What biaxial strain in the (0001) plane gives Si12Ge3Sn (R3m) a mean nearest-neighbour distance of 2.3681 Å, within 0.0010 Å? PET-MAD-S 1.6 calculations in UPET provide the answer. Calculations are available only at -1.5, -0.75, 0, +0.75 and +1.5 %.

A first run at +1.5 % yields 2.3897 Å. +0.75 % comes next and gives 2.3857 Å. It was chosen because the value so far is too high and stretching a crystal usually moves its atoms apart.

The last step went the right way but not far enough, so the next run is at 0 %. It gives 2.3806 Å. The last two runs, joined by a straight line, point to about -1.84 %. At -1.5 %, the nearest available setting, the value is 2.3681 Å. That lies close enough to the target of 2.3681 Å, and the search stops here.